**Biaxial strain in the (001) plane required for a target density in LiScCoH5 (P4/nmm)**

Calculations with PBE in GPAW 26.7.0 determine the biaxial strain in the (001) plane at which the density of LiScCoH5 (P4/nmm) comes to 2.872 g/cm³, within 0.010 g/cm³. Runs are available only at -3, -1.5, 0, +1.5 and +3 %.

The first run, at -3 %, gives 3.013 g/cm³. It is known that stretching a crystal usually lowers its density. The value so far being too high, 0 % was chosen next and gave 2.873 g/cm³. The target of 2.872 g/cm³ is met within the tolerance, and the search is complete.